In3Cu4Sn (Pmm2): vary strain along [100] under uniaxial stress until the mean nearest-neighbour distance is 2.6228 Å (tolerance 0.0007 Å). Calculated with PBEsol using SIESTA 5.4.2. Runs are available only at -2, -1, 0, +1 and +2 %.

First run at −2 % gives 2.6306 Å. Result of the first run is above the target. That run already sat at the limit of the range, so the search can only move one way. −1 % gives 2.6270 Å. From a linear fit to the last two runs, target near +0.2 %. Closest setting 0 % gives 2.6233 Å. At 0 %: 2.6233 Å. Meets 2.6228 Å. Search closed after three runs.

Table of runs, in the sequence in which they were carried out:

```
strain (%),mean nearest-neighbour distance (Å)
-2,2.6306
-1,2.6270
0,2.6233
```